**Mean nearest-neighbour distance of crystals that contain iron: search for a target value**

The search looks among 16 crystals that contain iron for one with a mean nearest-neighbour distance of 2.5121 Å, within 0.0300 Å. Candidates are calculated one by one with optB88-vdW in SIESTA 5.4.2. For each candidate, the mean atomic mass is known in advance:

| candidate | structure | mean atomic mass (u) |
|---|---|---|
| FeClO | Pmmn | 35.8 |
| TiFeCl6 | R3 | 39.6 |
| MgZnFe2F10 | C2 | 28.0 |
| Zr2FePd3 | R-3m | 92.9 |
| BaFe2As2 | I4/mmm | 79.8 |
| MnFe3 | Cmmm | 55.6 |
| FeNi3 | Cu3Au type | 58.0 |
| FeCoNiPt | Pmmm | 92.1 |
| BaCdFeH6 | F-43m | 34.6 |
| FeCl2 | R-3m | 42.2 |
| FeS | P4/nmm | 44.0 |
| BaMgFeH6 | F-43m | 24.8 |
| FeRu | Fd-3m | 78.5 |
| FeCu3Se2S2 | Cmm2 | 58.6 |
| Mn2FePd | P4/mmm | 68.0 |
| Fe3Co3Pt2 | Pmmm | 91.8 |

Earlier results for crystals that contain iron show that those with a higher mean atomic mass mostly have a larger mean nearest-neighbour distance. This trend guided the choice of candidates.

For TiFeCl6, the first candidate, the mean nearest-neighbour distance comes out as 2.3810 Å. Since the value is below the target, MnFe3 is chosen for its higher mean atomic mass of 55.6 u. Its result is 2.4371 Å. The last two results, joined by a straight line, point to a mean atomic mass of about 77.0 u. FeRu, at 78.5 u, is the closest left and gives 2.6251 Å. A straight line through the last two points suggests a mean atomic mass of about 64.7 u, so Mn2FePd, with 68.0 u, is next. It gives 2.5304 Å. This is the crystal that was looked for, and the search ends.